Matching a target linear thermal expansion coefficient at 300 K among crystals that contain potassium

Which of 14 crystals that contain potassium has a linear thermal expansion coefficient at 300 K of 13.4 ×10⁻⁶/K, within 0.7 ×10⁻⁶/K? The linear thermal expansion coefficient at 300 K is calculated with PET-OMAD-S in UPET, one candidate at a time.

Here is the shear modulus for each candidate, taken from earlier calculations.

| candidate | shear modulus (GPa) |
|---|---|
| KRh2P2 (I4/mmm) | 36.87 |
| K4CdAsP (R3m) | 7.58 |
| KYTe2 (R-3m) | 17.87 |
| K3La2YTe6 (C2/m) | 12.60 |
| K3NaMg4Sb4 (I4mm) | 13.99 |
| KTlO2 (R-3m) | 33.29 |
| K4Li4SeS3 (I4mm) | 17.28 |
| KScO2 (R-3m) | 63.92 |
| KYO2 (R-3m) | 51.90 |
| KAuF4 (I4/mcm) | 9.75 |
| KCu4S3 (P4/mmm) | 17.40 |
| K4Li4Se3S (I4mm) | 15.79 |
| KLaO2 (R-3m) | 69.75 |
| K4CdP2 (R-3m) | 7.82 |

In earlier results for crystals that contain potassium, a smaller linear thermal expansion coefficient at 300 K mostly came with a higher shear modulus, so the shear modulus serves as a guide.

1. We start with KYO2. Its linear thermal expansion coefficient at 300 K comes out at 14.4 ×10⁻⁶/K.
2. Above target. Next is KScO2, chosen for its higher shear modulus (63.92 GPa), and it gives 13.1 ×10⁻⁶/K.

This is the crystal we were looking for, found after two runs.